Task: find the pressure at which the volume per atom of Hf3TiO8 (P2/m) reaches 11.831 Å³, within 0.020 Å³. Calculations with PET-MAD-S 1.6 in UPET answer this. At 0, 1.5, 3 and 6 GPa a run is possible, and at no other setting.

At 0 GPa, the first result is 11.991 Å³. Current value: too high. It is known that pressure lowers the volume per atom. Accordingly, 1.5 GPa comes next and gives 11.911 Å³.

From the last two runs, a linear estimate gives roughly 3.0 GPa. 3 GPa is the nearest setting on offer, and it yields 11.835 Å³. Close enough to 11.831 Å³. The search stops after three runs.